Finding a crystal with a chosen band gap among crystals that contain phosphorus

Among 10 crystals that contain phosphorus, the aim is to find one whose band gap is 1.345 eV, within 0.070 eV. Each candidate is calculated in turn with revPBE+D3 using GPAW. Structural relaxation was done beforehand with PBE, a different method from that of the calculations themselves.

The table below gives the mean atomic mass of every candidate, which is known in advance.

| candidate | mean atomic mass (u) |
|---|---|
| AlSbP2 (R3m) | 52.7 |
| Al5GaAs5P (P3m1) | 50.9 |
| Al2AsP (P-4m2) | 40.0 |
| GaAlP2 (R3m) | 39.7 |
| AlInP2 (R3m) | 50.9 |
| GaIn2As2P (I-4m2) | 80.0 |
| Ga4AsP3 (Pmm2) | 55.8 |
| GaAlP2 (P3m1) | 39.7 |
| Ga4AsP2N (Pm) | 53.7 |
| GaP (wurtzite) | 50.3 |

For crystals that contain phosphorus, earlier results suggest that the band gap is mostly smaller where the mean atomic mass is higher. The choice of candidates follows this trend.

First, Al5GaAs5P is calculated. Its band gap is 0.000 eV. The value falls short of the target. Next is GaAlP2 (R3m), which has a lower mean atomic mass (39.7 u), and it gives 1.694 eV. By a linear estimate from the last two results, the target lies near a mean atomic mass of 42.0 u. The closest remaining candidate is Al2AsP (40.0 u), which gives 1.552 eV. Since the value is too high, the search turns to a higher mean atomic mass, choosing GaP (50.3 u). It gives 1.414 eV. Since the value is within the tolerance, this crystal is the answer, and no further crystals need to be checked.